Search among crystals of space group I-4m2 for a given Debye temperature

Out of 14 crystals of space group I-4m2, I want one whose Debye temperature comes to 347.1 K within 9.0 K. The calculations use PET-OMat-S in UPET 0.3.1, and I do them for one candidate at a time. The candidates and their mean nearest-neighbour distances, taken from earlier calculations, are listed below.

| candidate | mean nearest-neighbour distance (Å) |
|---|---|
| Sc5Al2InN8 | 2.013 |
| ZrCoRuSi2 | 2.446 |
| In5As2P3 | 2.608 |
| AlGa2AsP2 | 2.407 |
| HfTiCoSi2 | 2.467 |
| CoNi2Pd | 2.568 |
| HfPtRuSi2 | 2.480 |
| Ga3In2As4P | 2.527 |
| Al2InAsN2 | 2.088 |
| Mn2HgTe3 | 2.768 |
| TaAlGa2 | 2.707 |
| Lu2VAsO8 | 1.816 |
| Al2CuAsSe2 | 2.444 |
| ZrMnCrOs | 2.681 |

Earlier results for crystals of space group I-4m2 show that those with a larger mean nearest-neighbour distance mostly have a lower Debye temperature. This relation guides the choice among the candidates. For Sc5Al2InN8, the first candidate, I get 524.7 K. Above the target, so next comes Ga3In2As4P, whose mean nearest-neighbour distance is larger at 2.527 Å. It gives 285.4 K. A straight line through the last two points gives a target mean nearest-neighbour distance of roughly 2.394 Å. Among those left, AlGa2AsP2 is closest at 2.407 Å, and its result is 402.9 K. The straight line through the last two results meets the target near a mean nearest-neighbour distance of 2.464 Å, so I ran HfTiCoSi2, whose mean nearest-neighbour distance of 2.467 Å is the closest left. It gives 349.8 K. That is within tolerance of the target, so this is the crystal the search was for.